Calculations at the PBE+D3(BJ) level in CP2K 2026.2 are used here to find, one by one, which of 14 crystals that contain mercury has a formation energy of -1.617 eV/atom, within 0.060 eV/atom. Listed here is mean nearest-neighbour distance for the candidates, as found in earlier calculations.

```
candidate           mean nearest-neighbour distance (Å)
Hg3Te2Se (P3m1)                                    2.76
Hg5TeSe2S2 (I-4m2)                                 2.65
ZnHgS2 (P6_3mc)                                    2.39
Hg2SeS (P3m1)                                      2.61
CdHgTeS (P-4m2)                                    2.65
Hg2AsI (P3m1)                                      2.82
CaHgCl4 (P-4m2)                                    2.65
BaHgO2 (R-3m)                                      2.18
CdHgS2 (P3m1)                                      2.56
CdHgTeSe (Pmm2)                                    2.72
ZnHgTeS (P-4m2)                                    2.53
MgHg5Te3Se3 (P3m1)                                 2.72
ZnCdHgTe3 (P3m1)                                   2.75
ZnHgSe2 (P3m1)                                     2.52
```

In earlier results for crystals that contain mercury, mean nearest-neighbour distance and formation energy mostly rise together: a larger mean nearest-neighbour distance goes with a higher formation energy. This guides the choice. A first calculation on ZnHgTeS yields -0.404 eV/atom. Since the result is too high, BaHgO2 is chosen next for its smaller mean nearest-neighbour distance of 2.18 Å, and it gives -1.649 eV/atom. The search is complete after two runs, since this crystal meets the target.